# Searching crystals that contain niobium for a target transverse speed of sound

Which of these 9 crystals that contain niobium has a transverse speed of sound of 2.6 km/s, within 0.1 km/s? We calculate the transverse speed of sound one candidate at a time with PET-MAD-S 1.6 in UPET.

The table below collects the volume per atom of each candidate, taken from earlier calculations.

```
candidate    structure  volume per atom (Å³)
Nb3VC2N2         P-6m2                 12.29
NbSi3C4            R3m                 11.26
Hf2NbMoN4        P-6m2                 10.83
NbZn2      cubic Laves                 14.80
NbW3              Ama2                 16.68
HfNbMo2N4         P2/m                 10.68
TiTa2NbC4         P2/m                 10.90
Ta2NbWS8          P2/m                 19.03
NbMo3             Immm                 16.26
```

For crystals that contain niobium, past results suggest that a lower transverse speed of sound usually comes with a larger volume per atom. We pick candidates with that in mind.

We began with NbMo3, whose transverse speed of sound comes out at 2.9 km/s.

The value is too high, so we went for NbW3, which has a larger volume per atom of 16.68 Å³. It gives 2.6 km/s.

With that, we have found the crystal we wanted, and no further candidates need checking.